At which biaxial strain in its plane does InTe (single layer) reach a film height of 5.492 Å, within 0.005 Å? We answer this with MACE-MPA-0 calculations in MACE 0.3.16. We can run at 0, +0.5, +1 and +2 % only.

The first run, at 0 %, gives 5.543 Å. Starting from an extreme setting left just one direction open once the first value proved too high. Next in line is +0.5 %, which yields 5.516 Å.

The linear estimate from the last two runs is about +0.94 %. At +1 %, the nearest setting available, the result is 5.489 Å. The target of 5.492 Å is thus met within the tolerance after three runs.